## Protocol: setting the mean nearest-neighbour distance of Li2Ag4O3 (P-3m1) through the pressure

The question here is which pressure gives Li2Ag4O3 (P-3m1) a mean nearest-neighbour distance of 2.1556 Å, to within 0.0020 Å. Calculations with PBEsol, run in SIESTA, are used to answer it. The possible settings for a run are limited to 0, 2, 4, 6 and 8 GPa, so the answer has to be found among these values.

The first run, at 4 GPa, gives 2.1465 Å. The present result is too low, and pressure usually brings the atoms closer together. This points to 2 GPa as the next setting. There the value comes out at 2.1568 Å. This value satisfies the tolerance, so the protocol stops at this point.